Sought is a crystal among 8 crystals of space group C2 that contain antimony whose formation energy lies within 0.01 eV/atom of -0.16 eV/atom. Calculations use PBE in VASP, one candidate after another. Given data: the volume per atom of every candidate, taken from earlier calculations.

| candidate | volume per atom (Å³) |
|---|---|
| Al5Sb2As3 | 26.04 |
| Al2Ga3Sb5 | 30.12 |
| Ga5Sb2As3 | 26.13 |
| In5Sb2As3 | 32.24 |
| Ga2In2SbAs2P | 27.21 |
| Li4TaSbO6 | 10.97 |
| Al3GaIn2Sb6 | 32.11 |
| Al3Ga2InSb6 | 31.09 |

Since earlier results for crystals of space group C2 that contain antimony mostly pair a larger volume per atom with a higher formation energy, this trend directs the search.

The search begins with Al3GaIn2Sb6, which gives -0.14 eV/atom. The result lies above the target, so Al3Ga2InSb6, whose volume per atom is smaller at 31.09 Å³, is tried. It gives -0.15 eV/atom. Here the crystal meets the target of -0.16 eV/atom, and no further candidates need checking.